The search covers 15 crystals that contain titanium. The goal is a bulk modulus within 5.00 GPa of 140.98 GPa, computed with PET-OMat-S in UPET 0.3.1 for one candidate after another. Earlier calculations give the mean nearest-neighbour distance of each candidate:

| candidate | structure | mean nearest-neighbour distance (Å) |
|---|---|---|
| HfTi5Ge4 | P4/m | 2.621 |
| TiC | rock salt | 2.169 |
| ZrTi2TaSi8 | C222 | 2.577 |
| TiMoN2 | R-3m | 2.126 |
| Ti2NbMoSi4 | Pmm2 | 2.611 |
| HfTi4V2N7 | R3m | 2.118 |
| TiSnS4 | P-4m2 | 2.461 |
| Ti2Ni2PtSi | P2_1/m | 2.426 |
| Zr2TiCrN4 | P2/m | 2.174 |
| TiCo2W | P4/mmm | 2.591 |
| TiAl2Ru3 | P-3m1 | 2.610 |
| Ti3TaSi3Ge | Pm | 2.513 |
| ZrTi2CN2 | I4mm | 2.122 |
| TiAlCoNi | Pmmm | 2.518 |
| TiNbAsC | R3m | 2.315 |

Earlier results for crystals that contain titanium show that those with a larger mean nearest-neighbour distance mostly have a lower bulk modulus. This guides the choice. TiAl2Ru3 is calculated first and gives 198.53 GPa. Since the value exceeds the target, we pick HfTi5Ge4, with a larger mean nearest-neighbour distance of 2.621 Å. Its result is 125.95 GPa. The last result is below the target, so Ti2NbMoSi4 follows, whose mean nearest-neighbour distance of 2.611 Å is smaller. It yields 143.29 GPa. This crystal is the one that was looked for, so the search ends after three runs.